The question is at which biaxial strain in the (100) plane the in-plane stress of ZrHf2Ti2N5 (Imm2) reaches 8.60 GPa, within 0.90 GPa. We answer it with r2SCAN calculations in VASP. Keep in mind that the calculations are available at -1.6, -0.8, +0.8 and +1.6 % and at no other settings.

At -1.6 %, the result is -9.90 GPa. The current value is too low, and more stretching needs more tensile stress. This points to +0.8 % as the next setting. The run gives 4.50 GPa. Fitting a straight line to the last two runs gives about +1.48 %. The nearest available setting, +1.6 %, yields 8.70 GPa. That result is close enough to the target, and the search ends.